**A search over the biaxial strain in its plane for a target film height of HfSeS (single layer)**

The aim is to find the biaxial strain in its plane at which the film height of HfSeS (single layer) equals 2.985 Å to within 0.004 Å. I use PBE calculations carried out with CP2K 2026.2. For this question I was limited to 0, +0.8, +1.6 and +2.4 %.

At 0 %, the first calculation yields 3.011 Å. I began at an extreme of the setting range and obtained a value above the target. That left settings on one side only, and I continued with +1.6 %, which yielded 2.958 Å. Drawing a straight line through the two most recent results, I place the target at about +0.78 %. The calculation at +0.8 %, the closest setting available, yields 2.984 Å. This matches the target of 2.985 Å within the tolerance, so I stopped the search after three runs.